To find out which pressure brought the minimum direct gap of Ga3InSe2S2 (P3m1) to 0.941 eV (within 0.004 eV), I did a series of calculations in CP2K with PBE+D4. The geometries came from an earlier relaxation with PBE+D3(BJ). Only the settings 0, 1, 2, 3 and 4 GPa were available for runs, so I could not check anything in between.

I started at 0 GPa, which gave 0.932 eV.
The result from the first run, made at an end setting, was too low. Because no setting existed past that end, the search could only continue in one direction, and 1 GPa gave 0.941 eV.
That matched the target of 0.941 eV within the tolerance, so I stopped.